At which pressure does the lattice parameter c of Ba2NbInO6 (P4/mmm) reach 8.47 Å, within 0.01 Å? Calculations with MACE-MPA-0 in MACE answer this. Runs can only be done at 0, 1.5, 3 and 4.5 GPa. Nothing in between is available.

The search begins at 4.5 GPa, with a result of 8.44 Å.

We know that pressure usually shortens the lattice parameters. With the value so far too low, the next setting to try is 1.5 GPa. It gives 8.51 Å.

From a linear estimate through the last two points, the target lies near 3.2 GPa. The closest available setting, 3 GPa, yields 8.47 Å.

This meets the tolerance, which ends the search after three runs.

For reference, the runs are collected here in the order in which they were carried out.

```
pressure (GPa)  c (Å)
4.5              8.44
1.5              8.51
3                8.47
```